The target is an electronic permittivity of 5.71 for AlAgO2 (P6_3/mmc), with a tolerance of 0.01. The setting varied is the biaxial strain in the (0001) plane. Each run uses PBEsol in VASP 6.6.1. Calculations are available only at 0, +1.5, +3 and +4.5 %.

The search starts at 0 %. The result is 5.95. The first run used an extreme setting. Its value was too high. Only settings on one side remain. The next run uses +1.5 %. It gives 5.86. By a straight line through the last two results, the target lies at about +4.0 %. Of the available settings, +4.5 % is nearest. It yields 5.71. The result matches the target of 5.71 within the tolerance. No further run is needed.